**A target minimum direct gap among crystals that contain carbon**

The target is a minimum direct gap of 2.151 eV with a tolerance of 0.100 eV, among 11 crystals that contain carbon. Calculations use PBE0 in the unnamed plane-wave code, one candidate at a time. The crystal structures had been relaxed with PBE before these calculations.

The mean atomic mass of each candidate is known in advance and given below.

| candidate | structure | mean atomic mass (u) |
|---|---|---|
| SiC | R3m | 20.05 |
| HfSi4C5 | P3m1 | 35.09 |
| SiC | P6_3mc | 20.05 |
| Sc2SeC | R3m | 45.22 |
| In2CS | R3m | 68.43 |
| Si4GeC5 | P3m1 | 24.50 |
| GeC | P6_3mc | 42.32 |
| Si4PbC5 | P3m1 | 37.96 |
| SnC | P6_3mc | 65.36 |
| NaCNO | R3m | 16.25 |
| GeC | R-3m | 42.32 |

Earlier calculations on crystals that contain carbon show mean atomic masses and minimum direct gaps mostly moving in opposite directions: a higher mean atomic mass tends to come with a smaller minimum direct gap. The search relies on this. For Si4GeC5, the first candidate, the calculated minimum direct gap is 4.544 eV. This is too high, so the next candidate has a higher mean atomic mass: Sc2SeC, at 45.22 u. It gives 2.188 eV. This is the crystal the search was looking for. It took two runs.